# How the pressure sets the band gap of GaInN2 (R-3m)

At what pressure does the band gap of GaInN2 (R-3m) reach 0.606 eV, to within 0.020 eV? Calculations with PBEsol in the unnamed plane-wave code answer the question. Only certain settings are open to the calculations here, namely 0, 4, 8 and 16 GPa.

We begin at 0 GPa, which yields 0.523 eV.

The search began at an extreme setting, and the result came out too low. That leaves settings on one side only. Trying 8 GPa next gives 0.713 eV.

The linear estimate from the two latest runs is about 3.5 GPa. Running at 4 GPa, the nearest possible setting, gives 0.620 eV.

Close enough to the target of 0.606 eV, that result ends the search.